The question here is at which biaxial strain in the (010) plane the mean nearest-neighbour distance of ZrHfCo4Si4 (C2/m) reaches 2.356 Å, within 0.001 Å. We answer it with calculations using MACE-MPA-0 in MACE. Calculations are available only at the following settings: -1, 0, +1 and +2 %.

Starting at 0 %, we obtain 2.370 Å. The value so far is too high. Since stretching a crystal usually moves its atoms apart, the next run moves to −1 %, which gives 2.357 Å. That is close enough to the target of 2.356 Å, and the search ends after two runs.